The goal here is to find the pressure at which GaN (wurtzite) has a minimum direct gap of 1.93 eV, within 0.03 eV. We answer this with PBE, using Quantum ESPRESSO. The set of allowed settings is limited to 0, 4, 8 and 12 GPa.

The first run, at 0 GPa, gives 1.73 eV.

The first run was made at an extreme setting, and the result was below the target. This leaves settings on one side only. We therefore try 8 GPa next and obtain 2.01 eV.

The last two runs define a straight line, which crosses the target at about 5.7 GPa. At 4 GPa, the nearest available setting, the result is 1.88 eV.

Here the search stops without success. The results for the neighbouring settings 4 GPa and 8 GPa fall on opposite sides of 1.93 eV, and both miss the tolerance. The closer one is 4 GPa, at 1.88 eV. A straight-line estimate between them gives about 5.5 GPa.

Here is an overview of all the runs, given in the same order as they were made.

| pressure (GPa) | minimum direct gap (eV) |
|---|---|
| 0 | 1.73 |
| 8 | 2.01 |
| 4 | 1.88 |